Search among 10 crystals of space group P6_3/mmc for a longitudinal speed of sound of 9.2 km/s, tolerance 0.2 km/s. Method: PBEsol in GPAW, one candidate per run.

Earlier calculations give the mean nearest-neighbour distance of each candidate:

<table>
<tr><th>candidate</th><th>mean nearest-neighbour distance (Å)</th></tr>
<tr><td>RbLiS</td><td>2.76</td></tr>
<tr><td>KLiS</td><td>2.70</td></tr>
<tr><td>CsZnBr3</td><td>2.83</td></tr>
<tr><td>Pd</td><td>2.74</td></tr>
<tr><td>Ti3SiC2</td><td>2.19</td></tr>
<tr><td>NaLiS</td><td>2.58</td></tr>
<tr><td>Ta2Al3Ni</td><td>2.57</td></tr>
<tr><td>MoB2</td><td>1.93</td></tr>
<tr><td>Ta2Al3Pt</td><td>2.62</td></tr>
<tr><td>CsLiS</td><td>2.83</td></tr>
</table>

Guide for the choice: among crystals of space group P6_3/mmc, a larger mean nearest-neighbour distance has mostly come with a lower longitudinal speed of sound in earlier results.

1. Start: CsZnBr3, with a longitudinal speed of sound of 2.3 km/s.
2. Too low. We choose MoB2, with a smaller mean nearest-neighbour distance of 1.93 Å. It gives 9.3 km/s.

This is the crystal in question, and the search is done.